## Crystals of space group I4/mmm that contain germanium: screening by density

Which of 13 crystals of space group I4/mmm that contain germanium has a density of 8.93 g/cm³, within 0.20 g/cm³? The density is calculated with PBEsol in GPAW, one candidate at a time.

For every candidate the mean atomic mass is available beforehand:

| candidate | mean atomic mass (u) |
|---|---|
| LaNi2Ge2 | 80.3 |
| Ba2GeO4 | 58.8 |
| TiGe2 | 64.4 |
| SrPd2Ge2 | 89.1 |
| LaCo2Ge2 | 80.4 |
| LaRh2Ge2 | 98.0 |
| BaRh2Ge2 | 97.7 |
| YNi2Ge2 | 70.3 |
| PtGe2 | 113.4 |
| CuGe2 | 69.6 |
| WGe2 | 109.7 |
| LaMn2Ge2 | 78.8 |
| BaGe4 | 85.6 |

In earlier results for crystals of space group I4/mmm that contain germanium, those whose mean atomic mass is higher mostly have a higher density. The selection follows this rule, restricted to crystals of space group I4/mmm that contain germanium.

First candidate: LaCo2Ge2, giving 8.04 g/cm³.

This is too low, so a crystal with a higher mean atomic mass is next: BaGe4, with 85.6 u. It gives 5.98 g/cm³.

BaGe4 does not follow the rule of thumb, and the mean atomic mass evidently is not all that matters. The search goes on. The next candidate, PtGe2, has a higher mean atomic mass of 113.4 u and gives 11.22 g/cm³.

A linear estimate through the last two points gives a mean atomic mass of about 101.3 u, so LaRh2Ge2, at 98.0 u, is next. It yields 8.90 g/cm³.

The result for LaRh2Ge2, 8.90 g/cm³, meets the target.